### Screening of crystals of two elements for a target minimum direct gap

It is to be found which of 10 crystals of two elements reaches a minimum direct gap of 2.426 eV to within 0.060 eV. For this, vdW-DF-C09 calculations in SIESTA are run on one candidate at a time. All calculations were performed on structures previously relaxed with PBEsol.

The table below lists the known mean atomic mass of each candidate.

\begin{tabular}{lr}
\hline
candidate & mean atomic mass (u) \\
\hline
SnO2 (I4\_1/amd) & 50 \\
Na2S (Pnma) & 26 \\
Li2S (Pnma) & 15 \\
RuSi (P2\_13) & 65 \\
K2S (Pnma) & 37 \\
Cs2S (Pnma) & 99 \\
SiC (P6\_3mc) & 20 \\
SiC (R3m) & 20 \\
TiO2 (I4\_1/amd) & 27 \\
Rb2S (Pnma) & 68 \\
\hline
\end{tabular}

The selection is guided by a trend seen in earlier results for crystals of two elements: where the mean atomic mass is higher, the minimum direct gap is mostly smaller.

A first calculation was made for Cs2S, giving 2.245 eV. The value is too low. The search moves to a lower mean atomic mass. For Rb2S, with 68 u, the result is 2.058 eV. Contrary to the rule of thumb, Rb2S gave a value further from the target, which shows that the mean atomic mass does not decide the matter alone. The search was then continued. Since the result was too low, RuSi was chosen next for its lower mean atomic mass of 65 u. A value of 0.321 eV was obtained. The result for RuSi moved away from the target, against the rule of thumb, so the mean atomic mass is evidently not all that counts. The search was continued. To bring the result up, a candidate with a lower mean atomic mass is needed. The next calculation is for Li2S, with a mean atomic mass of 15 u, and gives 4.057 eV. According to a straight line through the last two results, a mean atomic mass of about 37 u is needed. The nearest remaining candidate, K2S (37 u), gave 2.394 eV. With 2.394 eV, K2S meets the target. In total, five runs were made.